We want to find, among 8 crystals that contain sulfur, a crystal with a minimum direct gap of 2.38 eV, allowing 0.07 eV either way. The minimum direct gap is calculated for one candidate after another with HISS+SOC in the unnamed plane-wave code.

From earlier calculations, we already know the volume per atom of each candidate. They are listed here.

```
candidate	structure	volume per atom (Å³)
TiS2	Pca2_1	17.0
ZrS2	Pca2_1	19.9
BaW2S6	C2/m	24.9
PbSeS	P4/mbm	25.1
GaCuS2	I-42d	18.7
SrPtS2O	Cmcm	19.6
HfS2	Pca2_1	19.6
SnS2	Pbcn	21.6
```

For crystals that contain sulfur, earlier results suggest that a larger volume per atom usually goes with a smaller minimum direct gap. This helps us decide which candidate to try.

The first candidate is HfS2, and its minimum direct gap comes out as 2.74 eV. We are above the target, so we go to SnS2, whose volume per atom of 21.6 Å³ is larger. This gives 0.40 eV. A linear estimate from the last two results suggests a volume per atom of about 19.9 Å³. Among the crystals still left, ZrS2 is nearest, at 19.9 Å³. Its result is 2.41 eV. We are now close enough to the target of 2.38 eV, and this crystal is the one we wanted.